The target is a Fermi velocity of 5.003 ×10⁵ m/s, with a tolerance of 0.300 ×10⁵ m/s, and the candidates are 10 crystals of two elements. Their Fermi velocity is calculated one by one with PBEsol in GPAW 26.7.0 with local orbitals. Before these calculations, the structures were relaxed with a different method, r2SCAN. The known values of the mean atomic mass for the candidates are collected in the following table.

```
candidate    structure  mean atomic mass (u)
CoN        zinc blende                 36.47
CoP          NiAs type                 44.95
GaSb             I-4m2                 95.74
CoP          rock salt                 44.95
InAg3       Cu3Au type                109.61
ScS          rock salt                 38.51
AuSn            P2_1/m                157.84
Ag3Pt       Cu3Au type                129.67
SiSn         rock salt                 73.40
ZnS          rock salt                 48.72
```

Earlier results suggest a useful rule for crystals of two elements: where the mean atomic mass is higher, the Fermi velocity is mostly higher as well. The search followed this rule in choosing candidates. The search begins with AuSn, for which the calculation gives 10.352 ×10⁵ m/s. As this is above the target, the next candidate is GaSb, whose mean atomic mass of 95.74 u is lower. Its calculation yields 11.916 ×10⁵ m/s. The calculation for GaSb departs from the expected trend and moves away from the target. This indicates that other factors besides the mean atomic mass play a part. The search continues with the remaining candidates. Since the result lies above the target, the next candidate should have a lower mean atomic mass. This is CoN, with 36.47 u, and its calculation gives 4.991 ×10⁵ m/s. With this result the search is complete: this crystal is the one that was looked for, and it took three runs to find it.